## Identification of a crystal with a prescribed longitudinal speed of sound among crystals that contain aluminium

To identify which of 9 crystals that contain aluminium reaches a longitudinal speed of sound of 5.24 km/s within 0.10 km/s, the longitudinal speed of sound is calculated candidate by candidate with LDA as implemented in CP2K 2026.2. The mean atomic mass is already known for each candidate and is listed in the following table.

\begin{tabular}{lr}
\hline
candidate & mean atomic mass (u) \\
\hline
ScAlN2 (P-4m2) & 25.0 \\
Al2SbAs (Pmn2\_1) & 62.7 \\
AlIn2Sb2P (I-4m2) & 88.5 \\
LaAl2 (cubic Laves) & 64.3 \\
Al4SbAs3 (Cm) & 56.8 \\
AlGaAsP (I2\_12\_12\_1) & 50.7 \\
Sc2AlN3 (P-3m1) & 26.5 \\
ScAlBi2O6 (P-6m2) & 58.6 \\
GaAlP2 (R3m) & 39.7 \\
\hline
\end{tabular}

Earlier results indicate that, within crystals that contain aluminium, the longitudinal speed of sound mostly falls as the mean atomic mass rises: those with a higher mean atomic mass have a lower longitudinal speed of sound. The search was directed on this basis.

Calculation of AlIn2Sb2P as the first candidate yields 4.31 km/s. The result lies below the target. Accordingly, LaAl2, whose mean atomic mass of 64.3 u is lower, is calculated next and gives 5.27 km/s. This crystal is therefore the one that was sought, and the search was concluded after two runs.